At which biaxial strain in the (110) plane does the mean nearest-neighbour distance of Li (fcc) reach 2.999 Å, within 0.004 Å? This is answered with SevenNet-l3i5 calculations in SevenNet. Calculations can be carried out only at the following settings: 0, +1.2, +2.4 and +3.6 %.

At 0 %, the first run gives 3.053 Å. With the first run at the end of the available range and its result too high, all remaining candidates lie on one side. +1.2 % is tried next and gives 3.024 Å. Drawing a straight line through the last two results points to about +2.2 %. At +2.4 %, the nearest setting available, the result is 2.998 Å. This meets the target of 2.999 Å within the tolerance, and no further runs are needed after three runs.

Below, each run described above appears in the sequence in which it was performed.

```
strain (%)  mean nearest-neighbour distance (Å)
0                                         3.053
1.2                                       3.024
2.4                                       2.998
```